## Finding a crystal with a chosen volume per atom among crystals of space group Cmcm

Out of 11 crystals of space group Cmcm, I looked for one with a volume per atom of 15.77 Å³, within 0.40 Å³. Each candidate was calculated in turn using PBE in VASP 6.6.1. The mean atomic mass of each candidate is already known and is listed in the table below.

| candidate | mean atomic mass (u) |
|---|---|
| Ga3Ni5Sn2 | 74 |
| YTlGe | 122 |
| LiMgF3 | 18 |
| Hf3Fe2Ge3 | 108 |
| Mg2InN | 44 |
| CdSO4 | 35 |
| Tb3V2Ge3 | 100 |
| CaTi2PbO6 | 44 |
| CrAgAu | 119 |
| YAl4Co | 43 |
| AlF3 | 21 |

Previous results indicate that, for crystals of space group Cmcm, those with a higher mean atomic mass tend to have a larger volume per atom as well. I used this to select the candidates.

The search started with AlF3, giving a volume per atom of 12.94 Å³. As this is too low, a crystal with a higher mean atomic mass was needed, and Mg2InN, at 44 u, gives 17.40 Å³. A linear estimate based on the last two results suggests a mean atomic mass of about 36 u. Of the remaining crystals, CdSO4 (35 u) lies nearest to this, and its result is 13.86 Å³. Based on a straight line through the last two results, the mean atomic mass needed is about 40 u. The closest remaining candidate is YAl4Co (43 u), giving 17.25 Å³. The search therefore ended without a match. On the basis of the results so far and the rule guiding the search, the crystal being sought should have a mean atomic mass between 35 u and 43 u, yet none of the untried candidates falls within that range. The closest result was that of YAl4Co, at 17.25 Å³.